### Finding a crystal with a chosen maximum zone-centre phonon frequency without LO shift among crystals of space group Pmm2

Among 10 crystals of space group Pmm2, one with a maximum zone-centre phonon frequency without LO shift of 632 cm⁻¹, within 20 cm⁻¹, is to be found. Candidates are calculated one by one with PBEsol in the unnamed plane-wave code.

The table below lists the volume per atom for each candidate, taken from earlier calculations.

```
candidate	volume per atom (Å³)
K2NbSbO6	12.635
Al2GaInP4	21.476
TiWSiC	13.000
ZrHf3O8	10.988
AlGaBiN	19.376
RbYSeO	29.465
AlCuRu2	13.118
Al2In2P3N	19.772
GaInAsP	23.951
NbWSiC	13.381
```

Since earlier results for crystals of space group Pmm2 show the maximum zone-centre phonon frequency without LO shift mostly falling as the volume per atom rises, we choose candidates with this in mind. The first candidate is AlCuRu2, and its maximum zone-centre phonon frequency without LO shift comes out as 354 cm⁻¹. This is too low, so we turn to a crystal with a smaller volume per atom: ZrHf3O8, with 10.988 Å³. It gives 688 cm⁻¹. Drawing a straight line through the last two points, we expect the target near a volume per atom of 11.345 Å³. The closest remaining candidate is K2NbSbO6, at 12.635 Å³, which yields 787 cm⁻¹. The value for K2NbSbO6 is further from the target than before. This shows that the volume per atom alone does not fix the result, and the search continues. We are above the target, so we move to TiWSiC, with a larger volume per atom of 13.000 Å³. Its result is 643 cm⁻¹. Since this crystal meets the target, the search is finished after four runs.